At which biaxial strain in the (0001) plane does the band gap of Al2Se3 (R3) reach 1.500 eV, within 0.010 eV? We answer this with r2SCAN calculations in GPAW. Our calculations admit no settings other than 0, +0.75, +1.5 and +2.25 %.

At 0 %, the starting point, the calculation yields 1.587 eV. An extreme setting starts the search, and its result exceeds the target. This leaves candidates on one side only. Among them, +1.5 % comes next and gives 1.403 eV. A straight line through the two latest runs meets the target near +0.71 %. The closest setting on offer is +0.75 %. It returns 1.495 eV. This meets the target 1.500 eV within the tolerance and ends the search after three runs.

The table that follows records each of these runs, arranged in the order in which they took place.

```
strain (%)  band gap (eV)
0                   1.587
1.5                 1.403
0.75                1.495
```